## Candidates for a given elastic constant C11 among crystals that contain gallium

The question addressed is which of 10 crystals that contain gallium has an elastic constant C11 of 178.73 GPa, within 9.00 GPa. The elastic constant C11 is calculated one candidate at a time with PET-OMat-S in UPET 0.3.1. The mean nearest-neighbour distance of each candidate, as known from earlier calculations, is listed in the following table.

```json
[
  {"candidate": "Al5GaAs3N3", "structure": "P3m1", "mean nearest-neighbour distance (Å)": 2.10},
  {"candidate": "Ga5C3N", "structure": "P6_3mc", "mean nearest-neighbour distance (Å)": 1.99},
  {"candidate": "ZnAlGa", "structure": "R-3m", "mean nearest-neighbour distance (Å)": 2.60},
  {"candidate": "GaBi3Br3", "structure": "Pm-3m", "mean nearest-neighbour distance (Å)": 3.08},
  {"candidate": "GaIn3N4", "structure": "P-43m", "mean nearest-neighbour distance (Å)": 2.07},
  {"candidate": "Al4GaN5", "structure": "R3m", "mean nearest-neighbour distance (Å)": 1.91},
  {"candidate": "Ga7Sb2As2P3", "structure": "R3m", "mean nearest-neighbour distance (Å)": 2.46},
  {"candidate": "ScHfGaAu", "structure": "F-43m", "mean nearest-neighbour distance (Å)": 2.93},
  {"candidate": "Mg6Zn2GaN", "structure": "P4/mmm", "mean nearest-neighbour distance (Å)": 2.44},
  {"candidate": "Mg2GaTl", "structure": "F-43m", "mean nearest-neighbour distance (Å)": 3.10}
]
```

For crystals that contain gallium, it is known from earlier results that a larger mean nearest-neighbour distance mostly goes with a lower elastic constant C11. Candidates are chosen with this in mind.

A first calculation was made for Mg2GaTl, giving 36.51 GPa. To bring the result up, a candidate with a smaller mean nearest-neighbour distance is needed. The next calculation is for Ga7Sb2As2P3, with a mean nearest-neighbour distance of 2.46 Å, and gives 109.43 GPa. Since the result was too low, Al5GaAs3N3 was chosen next for its smaller mean nearest-neighbour distance of 2.10 Å. A value of 137.80 GPa was obtained. The value is too low. The search moves to a smaller mean nearest-neighbour distance. For Al4GaN5, with 1.91 Å, the result is 380.78 GPa. A linear estimate from the last two results places the target near a mean nearest-neighbour distance of 2.07 Å. The closest remaining candidate is GaIn3N4, at 2.07 Å, for which 181.14 GPa was obtained. The result matches the target, 178.73 GPa, and this crystal is accepted. The search is completed after five runs.